Which of 11 crystals of space group Cm has a band gap of 2.1 eV, within 0.1 eV? To find out, we run PBEsol calculations in CP2K, one candidate per run.

The table below lists the formation energy of each candidate, known from earlier calculations.

```
candidate    formation energy (eV/atom)
InAlSb2                          -0.061
Ni8Si7Ge                         -0.561
Ta2NbPO10                        -2.575
Nb2MoSi4Ge2                      -0.459
ScTaNbAlO8                       -3.066
Ta3Si4Ge2C5                       0.068
Sc2AlBN4                         -1.269
W3Ge2SnO15                       -1.805
ScAlN2                           -1.652
Pt3IrSi4                         -0.762
Si5Sn2C3                          0.400
```

We can lean on earlier results here. For crystals of space group Cm, a higher formation energy mostly comes with a smaller band gap.

First up is InAlSb2, at 0.5 eV. This undershoots. The search turns to ScAlN2, whose formation energy is lower at -1.652 eV/atom. The result is 0.4 eV. That didn't go as expected. With ScAlN2 we landed further from the target, so clearly the formation energy isn't all that matters. Since the value lies below the target, ScTaNbAlO8 is chosen next for its lower formation energy of -3.066 eV/atom. It yields 3.3 eV. From a straight line through the last two results, we'd want a formation energy around -2.481 eV/atom. That points to Ta2NbPO10 (-2.575 eV/atom), with a result of 2.1 eV. This is the crystal that meets 2.1 eV, and we stop.